Search for a target formation energy among crystals of space group Pmn2_1

For 12 crystals of space group Pmn2_1, the question is which one reaches a formation energy of −0.6459 eV/atom within 0.0400 eV/atom. One candidate after another is calculated with LDA, using GPAW 26.7.0. Each candidate's volume per atom, from earlier calculations, appears in the table below.

\begin{tabular}{lr}
\hline
candidate & volume per atom (Å³) \\
\hline
HfVSi2 & 14.5 \\
WMoTe4 & 24.0 \\
SiGe2 & 21.4 \\
Al2AsP & 21.2 \\
IrPS & 15.1 \\
Ga2AsP & 21.2 \\
ZrVSi2 & 14.7 \\
Si2GeC & 14.5 \\
GaAlP2 & 20.1 \\
BeCdO2 & 10.0 \\
Pt2SiGe & 15.2 \\
Ga2AsBr & 27.0 \\
\hline
\end{tabular}

Among crystals of space group Pmn2_1, a larger volume per atom has mostly gone with a higher formation energy in earlier results. The choice of candidate follows this.

First in line is SiGe2. Its calculated formation energy is 0.0195 eV/atom. A smaller volume per atom is needed after this high result, and Pt2SiGe, at 15.2 Å³, is calculated next, giving −0.6110 eV/atom. That crystal meets the target of −0.6459 eV/atom, and the search stops here.